This page tracks a search for the share of F replaced by Br that brings the longitudinal speed of sound of KF (rock salt) to 3.6 km/s within 0.1 km/s, with each run done in VASP at the PBEsol level. Because runs can only be done at 0, 25, 50, 75 and 100 %, the question has to be settled at one of these settings.

At 0 %, the first calculation yields 4.7 km/s. The first run used the setting at the very end of the range, and its result came out too high. That leaves only the settings on one side of it, so the next run used 25 %, which gave 4.0 km/s. Fitting a straight line through the two most recent results gives about 39 %, and the nearest setting, 50 %, yields 3.6 km/s. That is close enough to the target of 3.6 km/s, and no further runs are needed.